For HfSi4GeN8 (I-4), which biaxial strain in the (001) plane gives a minimum direct gap of 2.488 eV within 0.010 eV? Calculations with PBE in SIESTA 5.4.2 answer this. Results can be obtained only for -4.5, -3, -1.5 and 0 %.

Run 1 at 0 % gives 2.374 eV. The first run used a setting at the end of the range. Its result was too low. Only settings on one side remain. The next run uses −3 %. It gives 2.538 eV. The last two points, joined by a straight line, hit the target near −2.1 %. Next run: −1.5 %. Result: 2.481 eV. That meets the target of 2.488 eV within the tolerance. No further runs are needed.